Which biaxial strain in the (001) plane gives Cr3GaN (Pm-3m) the density we want

At what biaxial strain in the (001) plane does the density of Cr3GaN (Pm-3m) come to 7.81 g/cm³ (within 0.02 g/cm³)? To find out, we ran PBEsol calculations in Quantum ESPRESSO. The available settings are -3.6, -2.4, -1.2 and 0 %, and no others can be run.

Our first run is at 0 %, with a result of 7.39 g/cm³. Running -1.2 % next gives 7.53 g/cm³. The choice of side comes from the fact that stretching a crystal usually lowers its density, and the value before it was too low.

The last two runs, joined by a straight line, point to about -3.6 %. So we take -3.6 %, the closest available setting, which gives 7.80 g/cm³. This falls inside the tolerance, so the search is finished.